This search covers 12 crystals of space group P-6m2. The goal is a bulk modulus of 56.79 GPa within 0.80 GPa, and candidates are calculated one after another using rVV10 in the unnamed code. For each candidate we already have the mean nearest-neighbour distance from previous calculations, as listed here:

```
candidate  mean nearest-neighbour distance (Å)
W3MoO8                                   2.063
GaInSeS                                  2.545
NbW3Se8                                  2.589
VSbS4                                    2.555
W3MoSe8                                  2.572
W3MoS8                                   2.439
NbWS4                                    2.471
TaSbS4                                   2.602
TaWS4                                    2.469
NbWMo2S8                                 2.453
NbWTe4                                   2.804
W3MoTe8                                  2.767
```

For crystals of space group P-6m2, previous results indicate that the bulk modulus mostly falls as the mean nearest-neighbour distance rises: a larger mean nearest-neighbour distance tends to mean a lower bulk modulus. The choice of candidate follows this trend.

The calculation for W3MoTe8, our first candidate, returns 40.86 GPa. That is below the target, so the next candidate should have a smaller mean nearest-neighbour distance: TaSbS4, whose mean nearest-neighbour distance is 2.602 Å. It gives 45.37 GPa. To bring the value up toward the target, we try a smaller mean nearest-neighbour distance. NbWS4, at 2.471 Å, gives 57.15 GPa. That meets the requirement, and this crystal is the one the search was after. The search took three runs.